At which biaxial strain in the (0001) plane does the volume per atom of Na2Be3S4 (P-6m2) reach 20.624 Å³, within 0.060 Å³? Calculations with PBEsol in VASP are used to find out. The available settings are limited to -1.2, 0, +1.2 and +2.4 %.

First up is +1.2 %, giving 20.272 Å³. The current value is too low. It is known that stretching a crystal usually gives it more volume, so +2.4 % is the sensible next setting. It gives 20.643 Å³. Close enough to 20.624 Å³, so no further runs are needed. Interpolated between the runs, the precise target of 20.624 Å³ corresponds to about +2.34 %.